The task is to determine the strain along [11-20] under uniaxial stress that brings the volume per atom of Ba10Br4N5Cl (R-3m) to 28.521 Å³ within 0.010 Å³. All runs use PBEsol in VASP. The set of permitted settings is 0, +0.75, +1.5 and +2.25 %. Runs outside this set are not possible.

At 0 %, the first result is 28.448 Å³.

Stretching a crystal usually gives it more volume. With the value too low, this points to +1.5 % as the next setting. Result: 28.607 Å³.

The last two runs, joined by a straight line, give an estimate of about +0.69 %. The next run is at +0.75 %, the nearest setting available, and gives 28.528 Å³.

This satisfies the tolerance, so no further runs are needed. Total: three runs.